For C (diamond), the lattice parameter a depends on the pressure. Runs with PBE in VASP 6.6.1 are used to find where it equals 3.5608 Å, within 0.0010 Å. Runs are possible at 0, 2, 4, 6 and 8 GPa and at no other setting.

A first calculation at 6 GPa gives 3.5556 Å.

At this stage the value is too low. Because pressure usually shortens the lattice parameters, the search moves to 4 GPa. The result is 3.5608 Å.

The tolerance is satisfied. The search therefore ends.